Using LAK in VASP 6.6.1, we calculate the minimum direct gap of 10 crystals of space group I-42d one by one until one reaches 4.775 eV, within 0.100 eV. For each candidate, the volume per atom is already known from previous calculations:

```
candidate  volume per atom (Å³)
AlAuTe2                    31.5
CdGeP2                     23.5
GeSe2                      29.3
MgSiN2                     10.6
CdSiP2                     22.0
CdSiAs2                    25.1
InAgSe2                    29.8
MgGeN2                     12.0
MgGeP2                     22.5
SiPbP2                     23.9
```

Within crystals of space group I-42d, the minimum direct gap has mostly been smaller where the volume per atom is larger, according to earlier results. This rule, limited to crystals of space group I-42d, steers the choice of candidates. For CdSiAs2, the first candidate, the calculated minimum direct gap is 1.161 eV. That is too low, so the next candidate has a smaller volume per atom: MgSiN2, with 10.6 Å³. It gives 4.731 eV. This crystal is the one that was looked for, so the search ends here.